Picking one of the crystals that contain fluorine by its band gap

We look for a band gap of 4.64 eV, within 0.20 eV, among 11 crystals that contain fluorine. Each candidate is calculated in turn with HSE06@PBE in GPAW. Structural relaxation was done first, with PBE, and the calculations here were run on the resulting structures. Below, the candidates are listed with their known mean atomic masses.

| candidate | structure | mean atomic mass (u) |
|---|---|---|
| BaCdSbF | P4/nmm | 97.62 |
| Li2ClF | P4/mmm | 17.08 |
| SnF2 | P4_12_12 | 52.24 |
| BaSrF4 | Fd-3m | 50.16 |
| Rb4BrClF2 | P4/m | 61.90 |
| TaO2F | P4/mmm | 57.99 |
| KTlSnF6 | P3m1 | 52.91 |
| Sr3PbF8 | Cmmm | 51.84 |
| BaSrCl2F2 | R-3m | 55.64 |
| Cs2RbYF6 | Fm-3m | 55.42 |
| NaInF4 | R-3m | 35.63 |

To choose among the candidates, we use what earlier results show for crystals that contain fluorine: a higher mean atomic mass mostly comes with a smaller band gap.

For Sr3PbF8, the first candidate, the result is 6.55 eV. Above the target. Next is Rb4BrClF2, with a mean atomic mass of 61.90 u, which is higher. The calculation gives 4.77 eV. The calculation for Rb4BrClF2 gives 4.77 eV, which meets the target. This took two runs.